The aim is to find the pressure at which the longitudinal speed of sound of Au2Bi (cubic Laves) reaches 3.21 km/s, to within 0.02 km/s. This is answered with PET-OMAD-S calculations in UPET 0.3.1. The available runs are restricted to 0, 2, 4 and 6 GPa.

Starting at 0 GPa yields 3.10 km/s. Next is 2 GPa, which gives 3.21 km/s. It was chosen because the first run, at an extreme of the range, gave a value below the target, so only one side of the range was left to search. This is within tolerance of the target, so the search ends here.